Goal: among 15 crystals with the rock-salt structure, find one whose linear thermal expansion coefficient at 300 K is 6.5 ×10⁻⁶/K, allowing 1.0 ×10⁻⁶/K either way. We run PET-OMAD-S in UPET for one candidate at a time.

For each candidate, the Debye temperature is already known from earlier calculations:

| candidate | elastic Debye temperature (K) |
|---|---|
| KF | 328.59 |
| SrS | 324.53 |
| TiB | 579.62 |
| NaF | 475.89 |
| RbBr | 136.30 |
| AgBr | 139.44 |
| RbCl | 173.69 |
| SrO | 425.73 |
| ScP | 522.74 |
| YAs | 338.75 |
| VC | 872.91 |
| BaTe | 165.01 |
| TlI | 92.26 |
| SrSe | 255.17 |
| GaN | 715.26 |

Earlier results for crystals with the rock-salt structure show that those with a higher Debye temperature mostly have a smaller linear thermal expansion coefficient at 300 K. We use that to pick the next candidate.

1. First up is SrSe, with a linear thermal expansion coefficient at 300 K of 18.0 ×10⁻⁶/K.
2. The result is above the target, so we move to a higher Debye temperature and try SrO, at 425.73 K. It gives 12.8 ×10⁻⁶/K.
3. A straight line through the last two results puts the target at a Debye temperature of about 632.37 K. Of the candidates left, TiB comes nearest (579.62 K), and it gives 6.7 ×10⁻⁶/K.

This crystal meets the target of 6.5 ×10⁻⁶/K within the tolerance, and the search ends.